This search looked for a crystal among 12 crystals of space group P-4m2 with an estimated Vickers hardness of 6.09 GPa, within 0.20 GPa. The estimated Vickers hardness was computed one candidate at a time, with MACE-MPA-0 in MACE.

From earlier calculations, the formation energy of every candidate was already known. These values are listed below.

```
candidate    formation energy (eV/atom)
Al2Ga2Sb3P                       -0.197
Al2SbP                           -0.326
Si3Sn                             0.115
Si2GeSn                           0.108
Al2Ga2Sb3As                      -0.198
Al2GaIn3Sb6                      -0.136
AlInP2                           -0.423
Al3BP2N2                         -0.793
Ge3Sn                             0.040
Al2PN                            -0.840
In4SbAsP2                        -0.187
GaBP2                            -0.180
```

The choice was guided by earlier results for crystals of space group P-4m2, in which a higher formation energy was mostly found together with a lower estimated Vickers hardness.

The search began with Al2Ga2Sb3As. Its estimated Vickers hardness came out as 3.99 GPa. This was too low, so a crystal with a lower formation energy was chosen next: AlInP2, whose formation energy was -0.423 eV/atom. It gave 5.98 GPa. This matched the target of 6.09 GPa, and the search was stopped.